# Locating a specified change in volume per atom among point defects in crystals that contain arsenic

Which of 15 point defects in crystals that contain arsenic has a change in volume per atom of 1.221 % within 0.200 %? Candidates are calculated one at a time with GFN1-xTB in tblite 0.8.0. Known distances to the site's neighbours of the candidates, from earlier calculations, are as follows.

\begin{tabular}{lrrr}
\hline
candidate & crystal structure & defect & mean distance to neighbours (Å) \\
\hline
Al4AsP3 & Pm & 12.5\% Zn & 2.525 \\
Al3As2P & I-4m2 & Zn-doped, cell of 30 atoms & 2.555 \\
B3As2P & Imm2 & S-doped, cell of 30 atoms & 2.002 \\
Ga5SbAs4 & R3m & Si-doped, cell of 30 atoms & 2.395 \\
AlGaAsP & Pmm2 & 25\% Se & 2.548 \\
AlGa2InAs4 & R3m & Hg-doped, cell of 48 atoms & 2.686 \\
Ga5As4P & I-4 & Sn-doped, cell of 30 atoms & 2.688 \\
In4As3P & Amm2 & 25\% Pb & 2.743 \\
AlIn4As2P3 & R3m & 25\% Zn & 2.528 \\
Al5Ga3AsP7 & R3m & Sn-doped, cell of 48 atoms & 2.625 \\
GaInAsP & P-4m2 & Cd-doped, +1.5\% biaxial strain in the (001) plane, cell of 32 atoms & 2.655 \\
Ga4As3P & P-43m & Ge-doped, cell of 32 atoms & 2.572 \\
Al3AsP2 & Imm2 & Zn-doped, cell of 30 atoms & 2.553 \\
Al2Ga3As5 & R3m & 20\% Sn & 2.676 \\
GaB5As6 & Cm & Ge-doped, cell of 36 atoms & 2.073 \\
\hline
\end{tabular}

Earlier results for point defects in crystals that contain arsenic show that a larger distance to the site's neighbours mostly goes with a larger change in volume per atom. This guides the choice among point defects in crystals that contain arsenic. First run: Ge-doped GaB5As6, giving 0.274 %. Since the value falls short of the target, Si-doped Ga5SbAs4 is chosen next for its larger distance to the site's neighbours of 2.395 Å. Result: -0.125 %. Against the rule of thumb, Si-doped Ga5SbAs4 moved the result away from the target. The distance to the site's neighbours does not determine the outcome alone. The search goes on. To raise the value, a crystal with a larger distance to the site's neighbours is taken: AlIn4As2P3 with 25% Zn, at 2.528 Å. Its result is -1.523 %. The rule of thumb fails for AlIn4As2P3 with 25% Zn, whose result moved away from the target. The distance to the site's neighbours is not the sole influence. Further candidates follow. Since the value falls short of the target, In4As3P with 25% Pb is chosen next for its larger distance to the site's neighbours of 2.743 Å. Result: 5.704 %. By a linear estimate from the last two results, the target lies at a distance to the site's neighbours near 2.610 Å. Sn-doped Al5Ga3AsP7, at 2.625 Å, is the closest remaining candidate and gives 0.764 %. From a straight line through the two latest results, the target corresponds to a distance to the site's neighbours of about 2.636 Å. The next candidate is Cd-doped GaInAsP, at 2.655 Å, with a result of 1.259 %. The target of 1.221 % is met by this crystal, and the search stops here.